To find the biaxial strain in the (001) plane at which Na3AlSeC (Ima2) has a minimum direct gap of 1.61 eV (within 0.01 eV), I ran a series of HSE06@PBE calculations in GPAW 26.7.0. The crystal structures had been relaxed with PBEsol before these calculations. Runs are possible at -2, -1, 0, +1 and +2 % and at no other settings.

At 0 %, the calculation gives 1.68 eV.

That is too high, and a single run does not show which way to go, so the next run was at -1 %. It gave 1.71 eV.

A straight line through the last two runs reaches the target at about +2.3 %. The nearest available setting is +2 %, which gave 1.61 eV.

This lies within the tolerance, so the search ends here.

The full set of runs, in the order in which they were carried out, is given below.

```
strain (%)  minimum direct gap (eV)
0                              1.68
-1                             1.71
2                              1.61
```